We ask at which biaxial strain in its plane the minimum optical phonon frequency of NbS2 (single layer) reaches 189.10 cm⁻¹, within 0.90 cm⁻¹, and answer this with calculations using PET-OMat-S in UPET 0.3.1. We restrict the runs to 0, +1, +2 and +3 %, and no intermediate settings are computed.

The search starts at 0 %, where the result is 209.42 cm⁻¹. With the first run at the edge of the range and its value too high, every remaining candidate lies on one side. The search turns to +1 % and obtains 200.64 cm⁻¹. Drawing a straight line through the two latest results puts the target near +2.3 %. At +2 %, the closest setting on offer, the result is 191.27 cm⁻¹.

Still short of the target after a step in the right direction, the search proceeds to +3 % and finds 188.98 cm⁻¹. The value now falls within the tolerance, which ends the search after four runs. An interpolation between the runs locates exactly 189.10 cm⁻¹ near +2.95 %.